Selection of a crystal by change in volume per atom from iron-doped crystals

The target was a change in volume per atom of 0.4 %, within 0.1 %, among 10 iron-doped crystals. Each candidate was calculated separately with MACE-MPA-0+D3(BJ) in MACE. Before the search, the distance to the site's neighbours of each candidate was known from earlier calculations. The values were these.

| candidate | crystal structure | defect | mean distance to neighbours (Å) |
|---|---|---|---|
| WMo3S8 | Pmm2 | Fe-doped, cell of 24 atoms | 2.285 |
| ZnSiO3 | R32 | Fe-doped, cell of 40 atoms | 2.003 |
| W4Se7S | P3m1 | Fe-doped, cell of 36 atoms | 2.418 |
| Ga3AlAs4 | Pm | Fe-doped, cell of 32 atoms | 2.379 |
| Mo2SeS3 | P-6m2 | Fe-doped, cell of 36 atoms | 2.353 |
| W2SeS3 | C2/m | Fe-doped, cell of 24 atoms | 2.359 |
| Ga3Te2Se | C2/m | Fe-doped, cell of 36 atoms | 2.485 |
| GaAs | zinc blende | Fe-doped, cell of 32 atoms | 2.369 |
| AlGa2As3 | P3m1 | Fe-doped, cell of 36 atoms | 2.375 |
| Co8Si7Ge | R3 | Fe-doped, cell of 32 atoms | 2.510 |

The choice of candidates followed earlier results for iron-doped crystals, in which a larger distance to the site's neighbours mostly came with a smaller change in volume per atom. First, Fe-doped Ga3Te2Se was calculated, giving -0.1 %. A result that low called for a smaller distance to the site's neighbours. The next candidate, Fe-doped Ga3AlAs4, with a distance to the site's neighbours of 2.379 Å, gave -0.9 %. Against the rule of thumb, the result for Fe-doped Ga3AlAs4 lay further from the target than before. The distance to the site's neighbours thus did not account for everything, and the search proceeded. A result that low called for a smaller distance to the site's neighbours. The next candidate, Fe-doped WMo3S8, with a distance to the site's neighbours of 2.285 Å, gave 0.4 %. The result matched the target of 0.4 % within the tolerance, so this crystal was the one sought.